Searching crystals of space group P321 for a target band gap

This search covers 8 crystals of space group P321. The goal is a band gap of 4.24 eV, within 0.20 eV. Each candidate is calculated in turn with HSE06@PBE in GPAW 26.7.0. The structures used here come from an earlier relaxation with r2SCAN.

Each candidate has a known mean atomic mass. These values are listed here.

| candidate | mean atomic mass (u) |
|---|---|
| SiGeO4 | 27 |
| SnCO4 | 32 |
| CaCO3 | 20 |
| SnSiO4 | 35 |
| GeSnO4 | 43 |
| K3Sb2Cl9 | 49 |
| Si3Sn2C | 56 |
| Si3SnC2 | 38 |

Among crystals of space group P321, a higher mean atomic mass usually goes with a smaller band gap. The search uses this to pick the next candidate.

1. Candidate one is Si3SnC2. Its calculated band gap is 1.52 eV.
2. The result is below the target. The next candidate should have a lower mean atomic mass. That is CaCO3, at 20 u, which gives 7.13 eV.
3. From a straight line through the last two results, the mean atomic mass should be about 29 u. SiGeO4, with 27 u, is the nearest one left. It gives 5.86 eV.
4. The linear estimate for the mean atomic mass is about 36 u. Of the remaining crystals, SnSiO4 is closest, at 35 u. The value is 4.14 eV.

This crystal meets the target. No further candidates were checked.